**Band gap as a selection criterion for crystals that contain scandium**

The task is to find, among 11 crystals that contain scandium, one with a band gap of 0.7 eV to within 0.1 eV. Candidates are calculated one by one with PBE in CP2K. Structural relaxation had been carried out earlier with PBEsol.

Each candidate's mean atomic mass, known beforehand, is given in the table below.

| candidate | mean atomic mass (u) |
|---|---|
| Sc2Ni2SnS (R3m) | 60 |
| ScBN2 (P3m1) | 21 |
| Sc2AlInN4 (Fmmm) | 36 |
| ScVAl2 (Pmmm) | 37 |
| ScPO4 (I4_1/amd) | 23 |
| Sc2CuSO3 (P-6m2) | 33 |
| ScVPb2O6 (P4/mmm) | 61 |
| KScTi2O6 (Pmm2) | 28 |
| Y3Sc2GaN6 (P3m1) | 43 |
| YSc2Ga2N5 (R-3m) | 39 |
| CaSc2TiO6 (Imm2) | 27 |

Within crystals that contain scandium, earlier work shows that a smaller band gap is mostly found together with a higher mean atomic mass, and candidates are chosen accordingly. Starting with ScVPb2O6, one obtains 0.0 eV. With the result below the target, Sc2Ni2SnS follows, having a mean atomic mass of 60 u, which is lower. Its result is 0.0 eV. The result falls short of the target. The next candidate is therefore Y3Sc2GaN6, whose mean atomic mass is lower at 43 u, and it yields 0.3 eV. The value lies below the target, so YSc2Ga2N5, whose mean atomic mass of 39 u is lower, is calculated next, giving 1.0 eV. Outcome: no match found. The results gathered, taken together with the rule that steered the search, place the mean atomic mass of the wanted crystal between 39 u and 43 u. No remaining candidate has a mean atomic mass in that interval. Closest result: YSc2Ga2N5, with 1.0 eV.